Search over pressure for the lattice parameter c of ZnBeGe2N4 (I-4)

The pressure giving ZnBeGe2N4 (I-4) a lattice parameter c of 8.615 Å (within 0.003 Å) is sought. Each run uses PBEsol in VASP 6.6.1. Runs are available only at 0, 1.5, 3 and 4.5 GPa.

At 4.5 GPa: 8.598 Å. 3 GPa was chosen next because pressure usually shortens the lattice parameters and the value so far is too low. It gives 8.616 Å. This is within the tolerance around the target of 8.615 Å, so the search ends here after two runs. For reference: 8.615 Å exactly at about 3.08 GPa (interpolated).